Crystals that contain magnesium: locating a crystal with a prescribed minimum direct gap

From 8 crystals that contain magnesium, a crystal with a minimum direct gap of 2.000 eV, within 0.100 eV, was sought. Each candidate was calculated individually with PBEsol in GPAW 26.7.0. Earlier calculations had given the volume per atom of every candidate. These values are collected in the following table.

| candidate | volume per atom (Å³) |
|---|---|
| La2MgTiO6 (P2_1/c) | 12.1 |
| Mg2Zn4Te3Se3 (P3m1) | 26.5 |
| Mg2HgSe2S (I-4m2) | 25.8 |
| MgZnPbS3 (P3m1) | 19.4 |
| MgCd3Te2Se2 (P3m1) | 30.6 |
| Mg3WO6 (R-3) | 10.9 |
| MgCdSnO3 (Pmm2) | 17.0 |
| Mg4Ta2Se9 (P-3c1) | 22.8 |

Earlier results for crystals that contain magnesium had shown a tendency for those with a larger volume per atom to have a smaller minimum direct gap, and the search made use of this.

A first calculation for MgCdSnO3 yielded a minimum direct gap of 0.886 eV.

The value was below the target. A crystal with a smaller volume per atom, Mg3WO6 at 10.9 Å³, was calculated next and yielded 3.370 eV.

According to a linear estimate, the target corresponded to a volume per atom of about 14.3 Å³. The next candidate was La2MgTiO6 (12.1 Å³), which gave 3.264 eV.

The search ended without a match. From the results obtained and the rule that guided the search, the volume per atom of the wanted crystal was expected to lie between 12.1 Å³ and 17.0 Å³, but none of the untried candidates fell in that range. The closest result was that of MgCdSnO3, at 0.886 eV.